On locating a prescribed electron affinity among films with (110) faces

One of 10 films with (110) faces with an electron affinity of 1.8 eV, within a tolerance of 0.1 eV, is sought. The candidates are calculated in turn with PBEsol, using Quantum ESPRESSO. Values of the band gap are available from earlier calculations for all candidates and are summarised in the following table.

```
candidate       crystal structure                    film  band gap (eV)
Si2N2O(110)                Cmc2_1                  18.8 Å          3.767
SrPbF4(110)                     –  8 Å, Pb at the surface          4.395
ZrHfO4(110)                I4_1/a                   7.1 Å          3.560
LiCl(110)                       –  7 Å, Li at the surface          5.168
CaC2(110)                  I4/mmm                  16.2 Å          1.117
Ba2CaMoO6(110)              Fm-3m                   8.9 Å          1.921
Mg3BN3(110)                P4/mmm                   6.5 Å          0.586
Sc3Al2N5(110)                C2/m                  11.6 Å          0.661
Mg2Si(110)           antifluorite                   4.5 Å          0.527
CdTe(110)             zinc blende                   9.1 Å          1.413
```

Among films with (110) faces, earlier results indicate that the electron affinity is mostly smaller where the band gap is larger. The candidates are selected with this in mind.

1. As the first candidate, Mg2Si(110) is taken. Its electron affinity comes out as 3.3 eV.
2. To lower the result, a crystal with a larger band gap is required, and ZrHfO4(110), with 3.560 eV, is selected. It gives 2.3 eV.
3. From a straight line through the two most recent results, a band gap of about 5.076 eV is expected to meet the target. The next candidate is LiCl(110), whose band gap of 5.168 eV comes closest, and the result is 1.6 eV.
4. A straight line through the last two points meets the target at a band gap of about 4.709 eV. The candidate nearest to this among those left is SrPbF4(110) (4.395 eV), which gives 1.8 eV.

The result lies within the tolerance of the target, so this is the crystal that was looked for, and the search is concluded after four runs.